## What share of In replaced by Al gives In4AsP3 (I2_12_12_1) the lattice parameter a we want?

We want the share of In replaced by Al at which In4AsP3 (I2_12_12_1) has a lattice parameter a of 5.8723 Å, to within 0.0200 Å, and we find it with PET-MAD-S 1.6+D3(BJ) calculations in UPET. Runs are possible at 0, 12.5, 62.5, 87.5 and 100 %, and at no other settings.

A first calculation at 87.5 % yields 5.5511 Å.

That lies below the target. To see which way to go, a second run is made at 62.5 %, and it gives 5.6511 Å.

A straight line through the last two runs reaches the target at about 7 %. The nearest available setting is 12.5 %, which gives 5.8636 Å.

This meets the target of 5.8723 Å within the tolerance, so no further runs are needed. In all, the search took three runs.